We search for the biaxial strain in the (001) plane at which the mean nearest-neighbour distance of ThNi2Ge2 (I4/mmm) reaches 2.521 Å within 0.001 Å, computing each run with AM05 in VASP 6.6.1. The setup permits runs at -0.75, 0, +0.75 and +1.5 %. No intermediate or further settings enter the calculation.

At −0.75 %, the first calculation yields 2.513 Å.

So far the value is too low. We know that stretching a crystal usually moves its atoms apart. The next run therefore uses +0.75 % and returns 2.522 Å.

The result meets the target of 2.521 Å within the tolerance, so the search stops here.

Between the runs, linear interpolation puts the exact value of 2.521 Å near +0.583 %.